# Which of the sheets that contain hafnium has the wanted electron affinity

Calculations with optB88-vdW in CP2K are used to find which of 11 sheets that contain hafnium reaches an electron affinity of 5.632 eV, within 0.040 eV. We go through the candidates one by one. A different method, PBE+D3(BJ), was used to relax the structures first.

We start from values found in earlier calculations. The following table gives the band gap for each candidate.

```
candidate           form  band gap (eV)
Hf3SeS5         2 layers           0.98
ZrHfSn2S8       2 layers           1.24
ZrHfS4          3 layers           1.05
ZrHf3N4Cl4  single layer           2.25
ZrHf2S6         2 layers           1.12
HfSn2Se6    single layer           0.34
ZrHf3Se8    single layer           0.53
Hf2Se3S     single layer           0.70
HfBrN           3 layers           2.29
HfTiS4          2 layers           0.36
ZrHfN2Cl2   single layer           2.11
```

Among sheets that contain hafnium, a larger band gap has mostly gone with a smaller electron affinity in earlier results. This helps us decide which candidate to try. First in line is ZrHfS4. The calculated electron affinity is 5.692 eV. That is too high, so next we pick a crystal with a larger band gap: ZrHfSn2S8, at 1.24 eV. It gives 5.596 eV. This is within the tolerance of the target, so this crystal is the one we were looking for.